The minimum direct gap of GeSe (Pnma) should come to 0.96 eV, within 0.01 eV. The question is which strain along [010] under uniaxial stress achieves this. Runs with TM in VASP are used to find out. Relaxation of the structures was done first, with r2SCAN+rVV10. The search is limited to -1.5, -0.75, 0, +0.75 and +1.5 %. Runs cannot be made at any other setting.

First run: at 0 %, the value is 0.92 eV.

Too low so far. To find the direction, the next run is at +1.5 %. The result is 1.01 eV.

A straight line through the last two runs reaches the target at about +0.67 %. The nearest available setting is +0.75 %. It gives 0.96 eV.

The result meets the target of 0.96 eV within the tolerance. The search stops after three runs.